### Screening crystals of four elements for a given formation energy

Which of 14 crystals of four elements has a formation energy of -1.948 eV/atom, within 0.100 eV/atom? To answer this, I calculated the formation energy of one candidate after another with PBE in VASP.

The mean nearest-neighbour distance of each candidate is known from earlier calculations and is listed below.

```
candidate,structure,mean nearest-neighbour distance (Å)
SrCaTa2O6,I-42m,2.15
Hf2TiMoSi4,Pmmm,2.61
MgCd2Se2S,P-3m1,2.77
Sc3Al4InN8,R-3m,2.12
HfTa2NiO8,P2,1.97
ScMn2BiO6,R3,2.01
K4InAgH8,Cmmm,2.10
AuHg2PtGe2,R-3m,2.73
YVCoAg,Amm2,2.48
Al5GaAs4P2,Cm,2.43
Li4Te6CO,P-62m,2.39
ZrHf2GeO8,P-4m2,2.01
Mn6Zn2BN,P4/mmm,2.08
In2CdSiO6,P4/mmm,2.03
```

Earlier results for crystals of four elements show that those with a larger mean nearest-neighbour distance mostly have a higher formation energy. I used this to guide the choice of the next candidate. The formation energy of Sc3Al4InN8, the first candidate, is -1.187 eV/atom. Since the result exceeds the target, the next candidate has a smaller mean nearest-neighbour distance. I took HfTa2NiO8 (1.97 Å) and obtained -2.665 eV/atom. From a linear estimate based on the last two results, the target corresponds to a mean nearest-neighbour distance near 2.04 Å. The closest remaining candidate is In2CdSiO6, with 2.03 Å. Its result is -0.948 eV/atom. To bring the result down, I turned to ScMn2BiO6, which has a smaller mean nearest-neighbour distance of 2.01 Å. Its result is -1.979 eV/atom. The search therefore ends here, with this crystal as the one sought.